### Finding the pressure that gives HfTe2 (CdI2 type) a set minimum optical phonon frequency

Task: find the pressure at which the minimum optical phonon frequency of HfTe2 (CdI2 type) reaches 102 cm⁻¹ within 1 cm⁻¹, using r2SCAN+D3(BJ) calculations in VASP. The available settings are 0, 0.5, 1 and 1.5 GPa, and no others.

The run at 0 GPa comes out at 94 cm⁻¹. With the extreme setting the value is too low, which leaves settings on one side only. 0.5 GPa comes next and gives 96 cm⁻¹. Going on in the same direction, the run at 1 GPa gives 99 cm⁻¹. The last two runs, joined by a straight line, point to about 1.50 GPa. At 1.5 GPa, the closest available, the result is 102 cm⁻¹. This lies within the tolerance. Done after four runs.